SnPb (I-4m2): pressure required for a target lattice parameter a

For SnPb (I-4m2), the pressure giving a lattice parameter a of 5.975 Å within 0.008 Å is sought by calculation (PBE, SIESTA). Only the following settings are open for runs: 0, 1, 2 and 4 GPa.

Starting at 0 GPa, the result is 6.141 Å. So far the value is too high. The next run uses 2 GPa, chosen because pressure usually shortens the lattice parameters. It gives 6.049 Å. The last two runs, joined by a straight line, put the target near 3.6 GPa. At 4 GPa, the nearest setting, the result is 5.978 Å. That meets the target 5.975 Å within tolerance. Search stopped after three runs.